### Mean nearest-neighbour distance among crystals of space group I4/mmm

The question was which of 11 crystals of space group I4/mmm had a mean nearest-neighbour distance of 2.7703 Å, within 0.0300 Å. The mean nearest-neighbour distance was calculated for one candidate at a time with LDA in SIESTA.

Below, the already known mean atomic mass is listed for every candidate.

| candidate | mean atomic mass (u) |
|---|---|
| Ba2PbO4 | 78.0 |
| Hf2Mo3N5 | 71.5 |
| Cs2FeCl4 | 66.2 |
| Ba4As2O | 102.2 |
| HgPb4Se5 | 142.4 |
| Ca4As2O | 46.6 |
| Ba4Bi2O | 140.5 |
| SnH2 | 40.2 |
| Ca2CuCl2O2 | 35.2 |
| ZnPb4Se5 | 128.9 |
| Sr4As2O | 73.8 |

Earlier results for crystals of space group I4/mmm showed that those with a higher mean atomic mass mostly had a larger mean nearest-neighbour distance, and this guided the choice of candidates.

1. The calculation for Cs2FeCl4, the starting candidate, gave 2.7024 Å.
2. The result was too low, so a crystal with a higher mean atomic mass was taken next: Sr4As2O, whose mean atomic mass is 73.8 u. It gave 2.6844 Å.
3. The result for Sr4As2O moved away from the target, against the rule of thumb, so the mean atomic mass was not all that counted. Since the value fell short of the target, the next candidate was Ba2PbO4, with a higher mean atomic mass of 78.0 u. Its result was 2.2561 Å.
4. For Ba2PbO4, the result departed from the target in spite of its mean atomic mass, so the rule of thumb did not fully hold. A candidate with a higher mean atomic mass was needed because the result was too low. HgPb4Se5, with 142.4 u, gave 2.9003 Å.
5. The straight line through the last two points reached the target at a mean atomic mass near 129.4 u. The next candidate was therefore ZnPb4Se5, whose mean atomic mass is 128.9 u. It gave 2.7875 Å.

The search ended here, since this was the crystal that had been sought.